The question is which of 14 crystals that contain aluminium reaches a volume per atom of 11.378 Å³, within 0.600 Å³. I compute the candidates one by one with rev-vdW-DF2 in CP2K.

Each candidate's mean atomic mass is known beforehand and appears below.

```
candidate      structure  mean atomic mass (u)
Al3GaSb4            Amm2                  79.7
ScAlN2              R-3m                  25.0
AlWB                Cmcm                  73.9
AlN          zinc blende                  20.5
Sc2AlGaN4           P2/m                  30.3
Al5GaAs3P3          P3m1                  43.5
Al2O3               R-3c                  20.4
AlPN2               C2/m                  21.5
ZnAl2Se4             I-4                  62.2
AlCuIr      half-Heusler                  94.2
AlCuAg      half-Heusler                  66.1
LaAl8Cu4          I4/mmm                  46.8
Cr2AlC          P6_3/mmc                  35.7
AlBN2              P-4m2                  16.5
```

Among crystals that contain aluminium, those with a higher mean atomic mass have mostly shown a larger volume per atom in earlier results. I relied on this when selecting candidates.

I start with LaAl8Cu4, whose volume per atom comes out at 15.955 Å³.

Too high, so next comes Sc2AlGaN4 with a lower mean atomic mass of 30.3 u, giving 10.233 Å³.

Drawing a straight line through the last two results, I expect the target at a mean atomic mass of about 33.6 u. Cr2AlC, with 35.7 u, is nearest and gives 11.022 Å³.

This crystal meets the target of 11.378 Å³, which ends the search.